Candidates from a set of 8 crystals of space group C222 that contain tin are calculated one at a time with PBEsol in VASP, until one shows a density of states near the Fermi level of 0.41 states/eV per atom within 0.01 states/eV per atom. For each candidate, the mean nearest-neighbour distance is known from earlier calculations and appears in the table below.

\begin{tabular}{lr}
\hline
candidate & mean nearest-neighbour distance (Å) \\
\hline
AuPdSn4Sb4 & 2.818 \\
NiAuSn8 & 2.713 \\
NiPdSn8 & 2.705 \\
NiCuSn8 & 2.702 \\
CuAuSn8 & 2.773 \\
NiAgSn8 & 2.711 \\
PdPtSn8 & 2.787 \\
SiGeSn2 & 2.777 \\
\hline
\end{tabular}

Earlier results for crystals of space group C222 that contain tin show that those with a larger mean nearest-neighbour distance mostly have a higher density of states near the Fermi level, and this trend guides the choice among the candidates.

The first candidate, AuPdSn4Sb4, gives 0.48 states/eV per atom.

This is too high, so we turn to a crystal with a smaller mean nearest-neighbour distance: CuAuSn8, with 2.773 Å, gives 0.46 states/eV per atom.

Being above the target, this points to a crystal with a smaller mean nearest-neighbour distance, and NiAgSn8, at 2.711 Å, yields 0.40 states/eV per atom.

This crystal is the one sought, and the search ends.